**Search over biaxial strain in the (001) plane for a wanted band gap of SiGe2SnO8 (C2/m)**

For SiGe2SnO8 (C2/m), the biaxial strain in the (001) plane was sought at which the band gap equalled 4.01 eV to within 0.02 eV. The runs used HSE06@PBE in GPAW. These calculations started from structures that had already been relaxed with r2SCAN. The workflow allowed runs at -1, -0.5, 0, +0.5 and +1 % and at no other settings.

A first calculation was made at +0.5 %. The result was 3.73 eV. As the value fell short of the target and one run could not show the direction, a second run was made at -0.5 %. It returned 3.92 eV.

The last two runs, joined by a straight line, pointed to about -0.97 %. At -1 %, the closest available setting, the result was 4.02 eV. The result lay close enough to the target of 4.01 eV, so the search stopped here.